A chosen Fermi velocity sought among crystals of two elements

It was to be found which of 12 crystals of two elements reaches a Fermi velocity of 5.65 ×10⁵ m/s, within 0.20 ×10⁵ m/s. For this, the candidates were calculated one at a time with PBEsol, using VASP 6.6.1.

For each candidate the volume per atom was known beforehand from earlier calculations, as shown in the following table.

```
candidate,volume per atom (Å³)
Nb2Si (CdI2 type),17.21
ZrPd2 (I4/mmm),16.75
NbGa2 (P6/mmm),15.66
SnSb (I-4m2),27.72
AlAg (P4/mmm),16.19
Nb2Mo (Fmmm),16.67
ScCu2 (I4/mmm),14.58
Ru3W (Cu3Au type),13.91
AgMo3 (Cu3Au type),15.39
In2Pd (I4/mmm),19.29
Ag3Sb (P-6m2),19.20
GaSn (wurtzite),27.65
```

The candidates were chosen with the help of earlier results for crystals of two elements, in which a larger volume per atom mostly goes together with a higher Fermi velocity.

A value of 4.07 ×10⁵ m/s was obtained for ZrPd2, the first candidate.

Too low a result was obtained, and the next candidate, In2Pd, was picked for its larger volume per atom of 19.29 Å³. Its result is 11.39 ×10⁵ m/s.

A linear estimate from the last two results places the target at a volume per atom of about 17.30 Å³. The nearest remaining candidate is Nb2Si, at 17.21 Å³, which gave 5.73 ×10⁵ m/s.

This crystal is therefore the one that was looked for, and the search was ended there.